## Search among crystals that contain tin for a specified minimum direct gap

The question is which of 9 crystals that contain tin has a minimum direct gap of 3.5 eV, within 0.1 eV. Candidates were calculated one after another with r2SCAN using GPAW.

The candidates are listed below together with their mean nearest-neighbour distance, as determined in earlier calculations.

\begin{tabular}{lrr}
\hline
candidate & structure & mean nearest-neighbour distance (Å) \\
\hline
Sn4Te2SeS & Pm & 2.7695 \\
SiSn & Cm & 2.4929 \\
Ba2TiSnO6 & Pmm2 & 2.1415 \\
Si3GeSn2 & Imm2 & 2.4827 \\
Zn3SnSe2S2 & Cmm2 & 2.4044 \\
Ba2SnO4 & I4/mmm & 2.2411 \\
CdSnP2 & I-42d & 2.5340 \\
Hf2SiSnO8 & Pm & 1.9481 \\
ZrSnPb2O6 & Pmm2 & 2.0996 \\
\hline
\end{tabular}

For crystals that contain tin, earlier results indicate that the minimum direct gap is mostly smaller where the mean nearest-neighbour distance is larger. This was taken into account when the candidates were chosen. A value of 1.8 eV was obtained for the first candidate, Zn3SnSe2S2. A crystal with a smaller mean nearest-neighbour distance was needed after this low value, and ZrSnPb2O6, at 2.0996 Å, was calculated, giving 3.2 eV. According to a linear estimate, a mean nearest-neighbour distance of about 2.0343 Å is required. The nearest candidate left is Hf2SiSnO8, at 1.9481 Å, which gave 3.5 eV. The search was accordingly concluded, this crystal being the one that was looked for.